**Minimum direct gap across crystals of three elements: finding a crystal with a set value**

Problem: which of 12 crystals of three elements has a minimum direct gap of 0.5 eV, within 0.1 eV? The minimum direct gap is calculated for one candidate at a time with PBE+D2 in ABINIT. The crystal structures used here had previously been relaxed with rev-vdW-DF2.

Already available for each candidate is its mean atomic mass, as listed here.

```
candidate  structure  mean atomic mass (u)
Zn2GeSe3        P3m1                    73
Sc4GeTe7       P-3m1                    95
AlB2N3            Cm                    15
Zn2GeO3         P3m1                    42
MoTeSe          P3m1                   101
GeSnS2          P4mm                    64
AlB2P3          Cmcm                    24
LiPO3            R3m                    17
InPO3            R3m                    39
AgPO3            R3m                    37
Zn2GeTe3        P3m1                    98
In2ICl          Amm2                    98
```

Among crystals of three elements, earlier results show that the minimum direct gap is mostly smaller where the mean atomic mass is higher. This rule guides the search.

1. For Zn2GeO3, the first candidate, the result is 1.1 eV.
2. Too high, then. Next is GeSnS2, whose mean atomic mass of 64 u is higher, and it yields 0.6 eV.

This is the crystal we were looking for, so the search ends.